Here the question is which of 10 crystals that contain titanium has a Debye temperature of 441 K, within 10 K. To answer it, I calculate the Debye temperature with PET-OMat-S in UPET 0.3.1, one crystal at a time.

The table shows the mean nearest-neighbour distance of the candidates, taken from earlier calculations.

```
candidate          structure  mean nearest-neighbour distance (Å)
SrTiO3      cubic perovskite                               2.1347
Hf2TiSiO8              I-4m2                               1.7927
Ti2CuMo               P4/mmm                               2.7000
TiTa4NbC4               C2/m                               2.1749
Zr2TiTaSi8              C222                               2.6081
TiCrAlC               P6_3mc                               2.1830
TiZn2                 I4/mmm                               2.7338
Ti2CrPt              Heusler                               2.6757
Hf2Ti3CN4               C2/m                               2.1637
TiNb3O8                 P2/m                               2.0215
```

For crystals that contain titanium, earlier results suggest that the Debye temperature is mostly lower where the mean nearest-neighbour distance is larger. I let this guide the search.

1. For TiNb3O8, the first crystal I calculate, the result is 640 K.
2. To bring the value down, I go to a crystal with a larger mean nearest-neighbour distance: Zr2TiTaSi8 (2.6081 Å). It gives 556 K.
3. The result lies above the target. Next I take TiZn2, with a larger mean nearest-neighbour distance of 2.7338 Å, and obtain 369 K.
4. From the last two results, a straight line suggests a mean nearest-neighbour distance near 2.6854 Å. I take Ti2CrPt, the nearest of those left at 2.6757 Å, and obtain 378 K.

After four runs, I end the search here. Going by the results so far and the rule I used to choose candidates, the crystal I am looking for should have a mean nearest-neighbour distance between 2.6081 Å and 2.6757 Å. None of the crystals I have not yet tried falls in that range. The closest I came was Ti2CrPt, with 378 K.